## Which of the crystals of space group Cm has the band gap I need

Goal: find which of 13 crystals of space group Cm comes to a band gap of 2.723 eV, within 0.100 eV. I ran AM05 in VASP 6.6.1, one candidate after another. The crystal structures were relaxed with PBE before these calculations. I had the mean atomic mass for every candidate beforehand. Here it is:

| candidate | mean atomic mass (u) |
|---|---|
| Al2Ga2InSb5 | 91.7 |
| AlGa2N3 | 34.7 |
| Al2SiGeO7 | 24.2 |
| AlB2N3 | 15.1 |
| TaSi3C4 | 39.2 |
| TaVO5 | 44.6 |
| MnFe4Ni11 | 57.7 |
| MgZnCd4O6 | 52.9 |
| Si3Ge8Pb3 | 91.9 |
| Al2Ga2InAs5 | 68.3 |
| AlGa5P6 | 46.8 |
| TiSiC2 | 25.0 |
| Nb2MoSi4Ge2 | 59.9 |

Among crystals of space group Cm, a higher mean atomic mass has mostly gone with a smaller band gap in earlier results, so I let that guide which candidate to try.

1. The first candidate is Si3Ge8Pb3, and its band gap comes out as 0.000 eV.
2. That is too low, so next is a crystal with a lower mean atomic mass: TaSi3C4, with 39.2 u. It gives 0.000 eV.
3. Since the result is below the target, I picked AlB2N3, with a lower mean atomic mass of 15.1 u. Its result is 2.665 eV.

This crystal is the match, and the search is finished after three runs.